Tuning the density of ZnCdTe2 (R3m) by pressure

We look for the pressure that brings the density of ZnCdTe2 (R3m) to 5.66 g/cm³, to within 0.03 g/cm³, calculating with PBE in VASP. Only the settings 0, 0.5, 1 and 2 GPa were available for the calculations.

Starting with 0 GPa, we get 5.48 g/cm³. The value so far is too low. Since pressure raises the density, the next setting should lie on the side that corrects this, so we try 1 GPa, which gives 5.61 g/cm³. The last step went the right way but not far enough, so we go further, to 2 GPa. It gives 5.74 g/cm³. The settings 1 GPa and 2 GPa are neighbours, and the target of 5.66 g/cm³ lies between their results, yet neither result falls within the tolerance. The closer of the two is 1 GPa, with 5.61 g/cm³. A straight line between the two results reaches 5.66 g/cm³ at about 1.38 GPa.

All of the runs described above are gathered in the table that follows, in the order they were made.

| pressure (GPa) | density (g/cm³) |
|---|---|
| 0 | 5.48 |
| 1 | 5.61 |
| 2 | 5.74 |